Finding the biaxial strain in the (001) plane at which ScTaPb2O6 (Pmm2) reaches a target volume per atom

Target: a volume per atom of 13.63 Å³ (tolerance 0.01 Å³) for ScTaPb2O6 (Pmm2), to be reached by adjusting the biaxial strain in the (001) plane. Method PBEsol, code VASP 6.6.1. Runs are possible at -1, -0.5, 0, +0.5 and +1 % only.

Run 1, at 0 %: 13.57 Å³. The result so far is too low, and stretching a crystal usually gives it more volume. This points to +1 %. Result: 13.69 Å³.

A linear estimate from the last two runs puts the target near +0.50 %. The next run is at +0.5 %, the closest setting available, and gives 13.63 Å³. This is within the tolerance, and the search ends after three runs.

All runs described above are listed below in the order in which they were made.

```
strain (%)  volume per atom (Å³)
0                          13.57
1                          13.69
0.5                        13.63
```